# Target mean nearest-neighbour distance for GaInSbN (R3m): search over biaxial strain in the (0001) plane

For GaInSbN (R3m), the biaxial strain in the (0001) plane is varied until the mean nearest-neighbour distance comes to 2.193 Å within 0.001 Å. Runs use MACE 0.3.16 with MACE-MPA-0. The available settings are -1, 0, +1 and +2 %. Runs at other settings are not possible.

Run 1 at 0 %: 2.199 Å.

With the value too high, the search moves toward -1 % because stretching a crystal usually moves its atoms apart. That run gives 2.193 Å.

The tolerance is met, which completes the search after two runs.